A crystal with a Debye temperature of 945 K, within a tolerance of 10 K, is sought among 11 crystals of space group R-3m. Calculations are performed one crystal at a time, with MACE-MPA-0 in MACE 0.3.16.

For each candidate, the volume per atom has been obtained in earlier calculations. These values are listed here.

```
candidate	volume per atom (Å³)
ZrSn3S8	24.15
Ti5C2N3	9.83
Hf5B4N	13.77
Co2PtRh	13.37
ScInN2	12.17
Mn2Fe5	10.88
Ga4C3	12.44
ScGaN2	10.59
Sc3Zn2InO8	12.49
Mn2GaCdNi4	13.10
Hf2BO	13.18
```

The choice of candidates is guided by earlier results for crystals of space group R-3m, in which a larger volume per atom mostly goes with a lower Debye temperature.

ScInN2 was calculated first and yielded 550 K.

To bring the value up, the next pick had a smaller volume per atom. It was Ti5C2N3, whose volume per atom was 9.83 Å³, and the result was 949 K.

The value falls within the tolerance, so the search was stopped at this crystal.